**Adjusting strain along [0001] under uniaxial stress to reach a set mean nearest-neighbour distance for SiC (R3m)**

Objective: a mean nearest-neighbour distance of 1.8675 Å ± 0.0010 Å for SiC (R3m), reached by adjusting the strain along [0001] under uniaxial stress. Method: PBEsol, run in VASP. The search is confined to -2, -1, 0, +1 and +2 %, since runs are possible at these settings only.

The first run, at 0 %, gives 1.8858 Å. The result so far is too high, and stretching a crystal usually moves its atoms apart. On that basis the search continues with -1 %, which returns 1.8794 Å. A straight line through the two latest points meets the target near -2.9 %, so -2 % is chosen. Result: 1.8676 Å. This agrees with the target within tolerance, which ends the search.